For CoRuSi4 (R-3m), I searched for the pressure that gives a lattice parameter c of 20.04 Å within 0.03 Å, using PET-OMat-S in UPET. Only 0, 5, 10 and 20 GPa can be run, and nothing in between.

I began at 0 GPa and got 20.29 Å. The value so far is too high. Since pressure usually shortens the lattice parameters, the next setting to try is 10 GPa, which gives 20.02 Å. This meets the target within the tolerance. Total: two runs.